**Which biaxial strain in the (0001) plane gives W2MoN3 (P3m1) the wanted strain normal to the plane**

Goal: find the biaxial strain in the (0001) plane at which the strain normal to the plane of W2MoN3 (P3m1) reaches 0.7 %, within 0.1 %. Calculations with AM05 in SIESTA 5.4.2 are used to answer this. We can run at -2, -1, +1 and +2 %, with nothing in between.

Run 1, at -2 %, comes out at 1.4 %. Current result is too high, and a crystal that is stretched in a plane usually gets thinner across it. That points to +1 %, which comes out at -0.7 %. The target should fall at about -1.0 %, going by a straight line through the last two runs. -1 % is the nearest available choice and gives 0.7 %. Close enough to 0.7 %. Done after three runs.